A crystal with an elastic constant C11 of 120.9 GPa within 9.0 GPa is sought among 11 crystals that contain palladium. The calculations, performed one candidate at a time, employ PBE in GPAW 26.7.0. For each candidate, the formation energy has been determined in earlier calculations. These values are collected below.

| candidate | structure | formation energy (eV/atom) |
|---|---|---|
| Pd3Rh | Cu3Au type | 0.075 |
| PdMoSi | half-Heusler | 0.276 |
| LiPd | CsCl type | -0.407 |
| NiPdBi2 | P-3m1 | -0.164 |
| CoPdSi | half-Heusler | -0.370 |
| Mg3Pd | Cu3Au type | -0.358 |
| PdIr | P4/mmm | 0.196 |
| YPdBi | half-Heusler | -0.962 |
| Co3Pd | Cu3Au type | 0.064 |
| Pd3Ge | Cu3Au type | -0.371 |
| LiMgHgPd | F-43m | -0.453 |

Among crystals that contain palladium, previous calculations indicate that a higher formation energy generally accompanies a higher elastic constant C11, and the selection is made accordingly. Calculation of the elastic constant C11 of CoPdSi, the first candidate, gives 294.1 GPa. The value lies above the target. The next candidate, YPdBi, has a lower formation energy of -0.962 eV/atom and gives 125.0 GPa. This crystal is therefore the one sought, and the search ends after two runs.